For Na3MnPCO7 (P2_1/m), the volume per atom depends on strain along [010] under uniaxial stress. Which value gives 12.08 Å³, within 0.01 Å³? PBEsol calculations in GPAW decide. We may pick from -1.6, -0.8, 0, +0.8 and +1.6 %. No other setting can be run.

At 0 %, the first run gives 11.98 Å³. We know that stretching a crystal usually gives it more volume. The current value is too low. This points to +0.8 % as the next setting. The result is 12.03 Å³. Next comes a linear estimate. The last two runs point to about +1.60 %. At +1.6 %, the closest setting, the result is 12.08 Å³. Close enough. The target of 12.08 Å³ is reached, and the search ends after three runs.